## Searching among crystals of two elements for a given elastic constant C12

This section searches 12 crystals of two elements for an elastic constant C12 of 35 GPa, with a tolerance of 5 GPa. The elastic constant C12 is calculated for each candidate in turn, with RPBE in VASP. The table below lists the volume per atom of every candidate, taken from earlier calculations.

```
candidate    structure  volume per atom (Å³)
RuGe         CsCl type                 14.26
NbAs            I4_1md                 18.14
GaAs       zinc blende                 24.49
PbS          rock salt                 27.85
MnZn         CsCl type                 14.15
ScSb         rock salt                 26.32
NbP             I4_1md                 16.33
PbTe         rock salt                 36.62
NbN          rock salt                 10.93
SiGe       zinc blende                 22.59
ZrN          rock salt                 12.32
RuSi         CsCl type                 12.82
```

The choice is guided by a trend seen in earlier results for crystals of two elements: those with a larger volume per atom mostly show a lower elastic constant C12.

1. Starting with MnZn, the elastic constant C12 comes out at 59 GPa.
2. Too high, so NbAs is tried next, with a larger volume per atom of 18.14 Å³. Its result is 132 GPa.
3. The result for NbAs moved away from the target, against the rule of thumb, so the volume per atom is not all that counts. The search continues. To bring the value down, a crystal with a larger volume per atom is chosen: PbTe, at 36.62 Å³. It gives 6 GPa.
4. Too low, so PbS is tried next, with a smaller volume per atom of 27.85 Å³. Its result is 17 GPa.
5. That is too low, so a crystal with a smaller volume per atom comes next: GaAs, whose volume per atom is 24.49 Å³. It gives 33 GPa.

With this result the target is met, and the search among the crystals is complete.